# Choosing the strain along [0001] under uniaxial stress that gives Sn3Se5S (P3m1) a wanted band gap

The question is at which strain along [0001] under uniaxial stress the band gap of Sn3Se5S (P3m1) reaches 0.53 eV, within 0.01 eV. Calculations with r2SCAN+rVV10 in VASP 6.6.1 answer it. Before these calculations, the structures were relaxed with another method. That method was PBE+D3(BJ). Runs can be carried out at -4.5, -3, -1.5 and 0 % and at no other settings.

The first setting tried is 0 %. The calculation gives 0.72 eV. With the starting setting at the edge of what is available and its result above the target, the search can only proceed in one direction. It moves to -1.5 %, where the calculation returns 0.63 eV. A straight line through the two latest runs suggests about -3.2 %. The run is made at -3 %, the closest available setting. It gives 0.53 eV. That meets the target of 0.53 eV. No further runs are needed.